An effective electron mass of 0.044 mₑ, within 0.010 mₑ, is the target for a search among 10 crystals of space group P-4m2. The calculations use LDA in FLEUR MaX-R8.1, one candidate after another. Structural relaxation preceded these calculations and used PBE.

The table gives the band gap of the candidates, known from earlier calculations.

| candidate | band gap (eV) |
|---|---|
| ZrGeO4 | 0.86 |
| Zn2TeS | 0.69 |
| HfSnO4 | 1.64 |
| GeSiC2 | 1.45 |
| GaBAs2 | 0.33 |
| GaAlAs2 | 0.65 |
| ZnCdTe2 | 0.48 |
| MgZnTe2 | 1.27 |
| Al2SbAs | 0.58 |
| ScAlN2 | 2.05 |

Among crystals of space group P-4m2, a larger band gap has mostly gone with a larger effective electron mass in earlier results, and the search uses this as a guide. The first candidate is Zn2TeS, with an effective electron mass of 0.090 mₑ. The value is too high. With a smaller band gap of 0.58 eV, Al2SbAs is next and gives 0.090 mₑ. The result is too high. A crystal with a smaller band gap follows, ZnCdTe2 at 0.48 eV, and gives 0.044 mₑ. This crystal meets the target of 0.044 mₑ within the tolerance and is the one that was looked for.